Which of 10 crystals of space group I4mm has a formation energy of −0.267 eV/atom within 0.050 eV/atom? To answer this, candidates were calculated one after another using PBEsol as implemented in GPAW.

The following table lists, for each candidate, the mean nearest-neighbour distance established in earlier calculations.

```
candidate   mean nearest-neighbour distance (Å)
MnAlMo                                    2.505
BaCuSnS4                                  2.581
BaAl2AuGe                                 2.741
CoCuAu4Sn2                                2.734
CaHfCuO4                                  2.028
Hf4Si4TeS3                                2.600
CaFe2AsP                                  2.378
CaZn3Ga                                   2.623
AlCuSn                                    2.682
GaAuSn                                    2.860
```

For crystals of space group I4mm, earlier calculations indicate that the formation energy is mostly higher where the mean nearest-neighbour distance is larger. This relation informed the order in which candidates were examined.

For BaCuSnS4, taken first, the result is −0.553 eV/atom. As the result falls short of the target, we turned to AlCuSn, whose mean nearest-neighbour distance is larger (2.682 Å). The calculated value is 0.060 eV/atom. A linear estimate from the two most recent results places the target near a mean nearest-neighbour distance of 2.628 Å. The nearest remaining candidate is CaZn3Ga, with 2.623 Å, which yields −0.287 eV/atom. This is the crystal sought, identified after three runs.